Among 11 crystals of the NiAs type, we look for one whose mean nearest-neighbour distance lies within 0.0300 Å of 2.2071 Å. The calculations use VASP at the r2SCAN level, one candidate at a time. For all candidates, the mean atomic mass is available in advance:

```
candidate  mean atomic mass (u)
CoAs                      66.93
InSn                     116.76
InSe                      96.90
CoP                       44.95
CoPd                      82.68
CoSb                      90.35
MnP                       42.96
NbAs                      83.91
MoC                       53.98
NbTe                     110.25
CdS                       72.23
```

In earlier results for crystals of the NiAs type, crystals whose mean atomic mass is higher mostly have a mean nearest-neighbour distance that is larger as well. This trend steers the search. For the first candidate, CoAs, the result is 2.3875 Å. As the value exceeds the target, a crystal with a lower mean atomic mass is chosen next. This is MoC, at 53.98 u, and the result is 2.2052 Å. As this falls within the tolerance, the search ends with this crystal after two runs.